Using rev-vdW-DF2 in CP2K, we calculate the volume per atom of 15 crystals that contain germanium one after the other until one of them comes within 0.60 Å³ of 23.75 Å³. Below are the candidates together with their known mean atomic mass.

\begin{tabular}{lr}
\hline
candidate & mean atomic mass (u) \\
\hline
TiPdGe (half-Heusler) & 75.64 \\
TiTaVGe3 (Imm2) & 82.94 \\
GeSn5C4 (P3m1) & 71.42 \\
Ge3SnTeSe3 (Pm) & 87.64 \\
ZrTi2Si2Ge (Cmmm) & 52.63 \\
BaAlGe (P-6m2) & 78.98 \\
Y2Ge2Te5 (P-3m1) & 106.79 \\
SiGe (wurtzite) & 50.36 \\
Sc2GeTe2Se2 (Imm2) & 82.24 \\
HfGe5N8 (I-4) & 46.69 \\
Ge2BiSbS5 (R3m) & 70.70 \\
GeSe (R-3m) & 75.80 \\
InGe2SbTe5 (Cm) & 113.32 \\
Ge3Sn (P3m1) & 84.15 \\
Si3GeSnC (Cm) & 47.93 \\
\hline
\end{tabular}

In crystals that contain germanium, as earlier results show, the volume per atom is mostly larger when the mean atomic mass is higher. This served as our guide in the search.

1. We start with Ge3Sn, which gives 27.13 Å³.
2. Since the value is too high, the next choice is Ge2BiSbS5, with a lower mean atomic mass of 70.70 u. Its result is 23.98 Å³.

This is the crystal we were looking for, so the search ends here.